The question is at which pressure the minimum direct gap of H2C3S2 (P2_1/c) reaches 1.421 eV, within 0.030 eV. I answered it with r2SCAN+D4 calculations in VASP. All geometries had been relaxed with r2SCAN+D3(BJ) before I ran these calculations. I can only run the calculations at 0, 2, 4, 6 and 8 GPa, so the answer has to come from one of those settings.

My first run was at 2 GPa, which gives 1.200 eV.
That is too low, and one run doesn't tell me which way to go, so I made a second run at 6 GPa. It gives 0.896 eV.
A linear estimate from the last two runs gives roughly -0.9 GPa, so the next run was at 0 GPa, the closest I can do, with 1.438 eV.
That meets the target within the tolerance, after three runs.